This section seeks the biaxial strain in the (0001) plane for which AlN (wurtzite) attains a minimum direct gap of 5.031 eV, allowing a deviation of 0.020 eV. The minimum direct gap is calculated with r2SCAN using the unnamed plane-wave code. Runs were possible at -0.75, 0, +0.75 and +1.5 % only, and the discussion below is confined to these settings.

As a starting point, the calculation at 0 % gives 4.880 eV. The value lies below the target. To establish the direction of the dependence, the calculation is repeated at +0.75 %, where the result is 4.719 eV. A straight line through the last two results reaches the target at about -0.70 %. The nearest available setting is -0.75 %, which gives 5.041 eV. With this result, the target of 5.031 eV is met within the tolerance, and the search concludes after three runs.